**W (bcc): the biaxial strain in the (001) plane required for a given Drude plasma energy**

The question was at which biaxial strain in the (001) plane the Drude plasma energy of W (bcc) reaches 7.8 eV, within 0.1 eV. It was answered by calculations with r2SCAN in the unnamed plane-wave code. No runs can be made at settings other than -3, -2, -1 and 0 %.

First, a run at 0 % was made, giving 7.4 eV. Since the first run already used an extreme setting and its value came out too low, the search could only continue in one direction. The next run was made at -1 %, which gave 7.6 eV. By a linear estimate through the last two runs, about -2.0 % would be needed. At -2 %, the nearest setting available, 7.8 eV was obtained. This agrees with the target of 7.8 eV within the tolerance. In total, three runs were made.